This workflow looks for the biaxial strain in the (001) plane that brings the in-plane stress of ScAl (CsCl type) to -0.67 GPa, with a tolerance of 0.10 GPa. The calculations use PBE in CP2K 2026.2. The set of settings for which runs can be carried out is fixed to -2.4, -1.2, +1.2 and +2.4 %.

At +2.4 %, the first calculation gives 1.54 GPa. So far the value is too high. It is known that more stretching needs more tensile stress, and this points to +1.2 % as the next setting. The run there returns 0.69 GPa. A linear estimate from the last two results places the target near -0.7 %. The next run is therefore at -1.2 %, the closest setting available, and it gives -0.62 GPa. This result is within the tolerance, so the search ends here.

The runs discussed so far appear below, listed in the order in which they were made.

| strain (%) | in-plane stress (GPa) |
|---|---|
| 2.4 | 1.54 |
| 1.2 | 0.69 |
| -1.2 | -0.62 |